Calculations with PBE0 in VASP, one candidate at a time, are used to find which of 11 crystals of space group R3m has a band gap of 2.5 eV, allowing 0.2 eV. The crystal structures used here had previously been brought to equilibrium with PBE. Each candidate comes with a known mean atomic mass, collected in the table below.

```
candidate,mean atomic mass (u)
BaTiO3,47
AlGaAsP,51
TiSnPb2O6,68
LiCuIBr,69
ScAlMgO4,23
ScAgS2,54
CdHgTeSe,130
GaInSb2,107
Al2SbAs,63
Zn4HgS5,62
MnCdTe2,106
```

For crystals of space group R3m, previous calculations show that those with a higher mean atomic mass usually have a smaller band gap, and the search makes use of this trend.

1. For Al2SbAs, the first crystal tried, the result is 1.7 eV.
2. That is too low, so the next candidate should have a lower mean atomic mass: AlGaAsP, with 51 u. It gives 2.6 eV.

With that, the target of 2.5 eV is met within the tolerance, and the search has found its crystal after two runs.